This search concerned the pressure needed for SnTe (rock salt) to reach an elastic constant C11 of 172.9 GPa, within 3.0 GPa. The elastic constant C11 was calculated with PBEsol, using Quantum ESPRESSO. The calculations were restricted to the settings 0, 1.5, 3 and 6 GPa, and no other values were accessible.

The first run, at 0 GPa, gave 138.9 GPa.

At the outermost setting the value was too low. This left the settings on one side only, and of these 1.5 GPa was taken next. It gave 157.4 GPa.

A linear estimate from the last two runs put the target at about 2.8 GPa, so the next run was made at the nearest available setting, 3 GPa. It gave 174.8 GPa.

The result lay within the tolerance of the target, so the search for 172.9 GPa was complete after three runs.